Dependence of the band gap of GaAlN2 (P3m1) on biaxial strain in the (0001) plane

Calculations with PBE in FLEUR MaX-R8.1 locate the biaxial strain in the (0001) plane that brings the band gap of GaAlN2 (P3m1) to 2.789 eV, within 0.004 eV. Results are available solely for -2.4, -1.6, -0.8 and 0 %.

At 0 % the result is 2.704 eV. Since the result at the extreme setting was already too low, the search continues on the one remaining side with −1.6 %, which gives 2.773 eV. A further step, to −2.4 %, yields 2.792 eV. The result matches the target of 2.789 eV within the tolerance, so the search ends after three runs. Interpolation between the runs places the exact value of 2.789 eV at about −2.274 %.

The following table lists all runs in chronological order.

| strain (%) | band gap (eV) |
|---|---|
| 0 | 2.704 |
| −1.6 | 2.773 |
| −2.4 | 2.792 |